# SiGe2 (C2/m): adjusting the pressure to match a given minimum optical phonon frequency

The task: find the pressure at which SiGe2 (C2/m) has a minimum optical phonon frequency of 83.0 cm⁻¹, give or take 0.5 cm⁻¹. Each trial is a PBE calculation run in GPAW 26.7.0. Only the settings 0, 2, 4 and 8 GPa are open to us, so we work with these.

The first run, at 0 GPa, gives 85.1 cm⁻¹. We began at one end of the range and got a value above the target. The search can only continue in one direction now. Trying 2 GPa gives 83.2 cm⁻¹. We are within the tolerance now, and the search stops.